Using VASP 6.6.1 and LDA, we sought the biaxial strain in the (0001) plane at which the strain normal to the plane of Si3N4 (P6_3/m) comes to −0.93 %, with a tolerance of 0.10 %. No setting other than -2.4, -1.2, +1.2 and +2.4 % can be run.

Starting at −1.2 %, we obtain 0.55 %.

With the value too high and given that a crystal that is stretched in a plane usually gets thinner across it, the search continues at +1.2 %: −0.48 %.

A straight line through the last two runs reaches the target near +2.2 %. The nearest available setting, +2.4 %, gives −0.90 %.

That matches −0.93 % within tolerance, so the search stops here, after three runs.

All runs, in the order made:

| strain (%) | normal strain (%) |
|---|---|
| −1.2 | 0.55 |
| 1.2 | −0.48 |
| 2.4 | −0.90 |